The aim is to find, among 14 crystals of space group P3m1, a crystal whose band gap is 2.3 eV within 0.1 eV. Each candidate is calculated in turn with G0W0@PBE in VASP. The structures were not relaxed with the method used here but with PBEsol.

The table gives the known mean atomic mass for every candidate.

```
candidate,mean atomic mass (u)
ScAlB2N4,18.70
LiSbSe2,71.66
Cd4Te2SeS,101.98
ZnSiCS,34.38
Al2BP3,26.28
AlGaBAs3,55.38
Al2BAs3,48.26
CsRbZrF6,47.07
ZnCd2Te3,112.17
GeC5,22.11
ZnCd2S3,64.40
YAlInN3,45.45
ZnCd2Se3,87.85
Ga2InN3,49.38
```

We rely on a trend found in earlier results for crystals of space group P3m1. A higher mean atomic mass there mostly comes with a smaller band gap. This trend informs which candidate to try.

The search starts with ZnCd2S3, which gives 2.1 eV. The value lies below the target. The next choice is AlGaBAs3, with a lower mean atomic mass of 55.38 u. It gives 0.9 eV. The result for AlGaBAs3 moved away from the target, against the rule of thumb. The mean atomic mass is therefore not all that counts. Since the value is too low, ZnSiCS is taken next for its lower mean atomic mass of 34.38 u. The result is 2.4 eV. This crystal is the one that was sought. Its value matches the target of 2.3 eV within the tolerance.